**Which of the point defects in crystals that contain antimony has the desired substitution energy?**

The aim was to find, among 10 point defects in crystals that contain antimony, a crystal whose substitution energy is 0.22 eV to within 0.04 eV. Each candidate was calculated separately using PBE+D3(BJ) in CP2K.

The table below gives the distance to the site's neighbours of the candidates, taken from earlier calculations.

| candidate | crystal structure | defect | mean distance to neighbours (Å) |
|---|---|---|---|
| Ga4BiSb3 | P-4m2 | Zn-doped, cell of 32 atoms | 2.6817 |
| BiSb3Te5S | R3m | Se-doped, cell of 40 atoms | 2.8500 |
| Bi5Sb3 | R3m | As-doped, cell of 32 atoms | 2.8502 |
| Al2GaSb3 | P3m1 | Sn-doped, cell of 24 atoms | 2.6500 |
| Sb4Te5Se | R-3m | Pb-doped, cell of 30 atoms | 3.1067 |
| In2BiSbTe6 | Cm | Cd-doped, cell of 30 atoms | 3.0192 |
| Ga3SbAs2 | I-4m2 | In-doped, cell of 30 atoms | 2.6448 |
| Ga3Sb2As | Imm2 | In-doped, cell of 30 atoms | 2.7368 |
| Al2SbAs | P-4m2 | Si-doped, cell of 32 atoms | 2.5465 |
| In3Sb2P | P3m1 | Sn-doped, cell of 24 atoms | 2.7773 |

For point defects in crystals that contain antimony, previous results indicate that the distance to the site's neighbours and the substitution energy tend to move in opposite directions: where the distance to the site's neighbours is larger, the substitution energy is mostly lower. This informs the order of candidates. Starting with Se-doped BiSb3Te5S, the result is -0.15 eV. Too low, so In-doped Ga3Sb2As was next, as its distance to the site's neighbours of 2.7368 Å is smaller. The result was 0.18 eV. This is the crystal in question, and the search ends after two runs.